For CdTe (zinc blende), we search for the strain along [001] under uniaxial stress that gives a uniaxial stress of -0.168 GPa, within 0.020 GPa, using PET-OMAD-S as implemented in UPET 0.3.1. We compute this quantity only at -1, -0.5, +0.5 and +1 %.

At +1 %, the calculation yields 0.260 GPa. So far the value is too high. The known trend that more stretching needs more tensile stress points toward -0.5 %, and the run there produces -0.097 GPa. Drawing a straight line through the two latest results places the target at about -0.80 %. At the nearest setting, -1 %, we find -0.206 GPa. The results for -1 % and -0.5 % enclose the target of -0.168 GPa, but the available settings do not allow a closer approach. The nearest result comes from -1 % and equals -0.206 GPa. Linear interpolation gives an estimate of about -0.83 % for the target.